At what biaxial strain in the (001) plane does the band gap of NaLaZr2O6 (I-42m) reach 3.49 eV within 0.01 eV? Runs with PBEsol in SIESTA settle this. Structural relaxation preceded these calculations and used PBE. Calculations are available only at -2, -1, 0, +1 and +2 %, so the answer must be chosen from these settings.

A first calculation at -2 % yields 3.62 eV.
A value above the target at the extreme first setting leaves only the settings on one side. Of these, -1 % comes next and yields 3.58 eV.
A linear estimate places the target at about +1.2 %. At +1 %, the nearest available setting, the result is 3.49 eV.
This agrees with the target of 3.49 eV within the tolerance, so the search ends after three runs.

All runs discussed so far are collected in the following table in chronological order.

```
strain (%),band gap (eV)
-2,3.62
-1,3.58
1,3.49
```